The question is which pressure gives Ga2In3As3P2 (R3m) a volume per atom of 24.807 Å³, with a tolerance of 0.060 Å³. rev-vdW-DF2 calculations in CP2K settle it. Only the settings 0, 1, 2 and 3 GPa are available for calculation, and no values in between can be run.

The first run, at 2 GPa, gives 25.201 Å³.

It is known that pressure lowers the volume per atom. Because the current value is too high, the next run used 3 GPa and obtained 24.832 Å³.

This is within the tolerance. The search is complete after two runs.